The lattice parameter a of Ag2O3 (Fdd2) should come to 10.6872 Å, within 0.0100 Å. The share of Ag replaced by In that achieves this is sought with PET-OMat-S in UPET 0.3.1. At 0, 8.33, 12.5 and 25 % a run is possible, and at no other setting.

Starting at 25 % yields 11.2169 Å. Already at an end of the range, the first run gave a value that is too high. That leaves settings on one side only. Next is 8.33 %, which gives 10.6589 Å. With the target bracketed by 8.33 % and 25 %, 12.5 % is tried next. Result: 10.6909 Å. That is within the tolerance of the target, so the search ends. For exactly 10.6872 Å, interpolation between runs gives about 12.02 %.